Lattice parameter a of YSc2N3 (P-3m1) as a function of pressure

At which pressure does the lattice parameter a of YSc2N3 (P-3m1) equal 3.233 Å, within 0.003 Å? PET-OMAD-S calculations in UPET 0.3.1 are used to answer this. Runs are available at 0, 3, 6 and 12 GPa and at no intermediate or further settings.

A first run at 6 GPa results in 3.220 Å. It is known that pressure usually shortens the lattice parameters. With the current value too low, this points to 3 GPa as the next setting. The run gave 3.235 Å. Since this is close enough to 3.233 Å, the search is complete. An interpolation between the runs gives about 3.40 GPa for exactly 3.233 Å.